# Effective hole mass of SiC (P6_3mc) as a function of biaxial strain in the (0001) plane

The aim is to find the biaxial strain in the (0001) plane at which the effective hole mass of SiC (P6_3mc) reaches 0.740 mₑ, within 0.004 mₑ. This is determined by calculations with PBE in FLEUR. The crystal structures were relaxed beforehand with PBEsol, a different method from the one used for these values. The admissible settings for a run are limited to -2.4, -1.6, -0.8 and 0 %.

Starting at −0.8 %, the calculation gives 0.724 mₑ. The value lies below the target. To establish the direction, a second run is made at −1.6 %, with the result 0.731 mₑ.

A linear estimate from the last two runs places the target near −2.63 %. The closest available setting is −2.4 %, which gives 0.740 mₑ. This result lies within the tolerance, and the search ended.

All calculations described above are summarized below in chronological order.

```
strain (%),hole mass (mₑ)
-0.8,0.724
-1.6,0.731
-2.4,0.740
```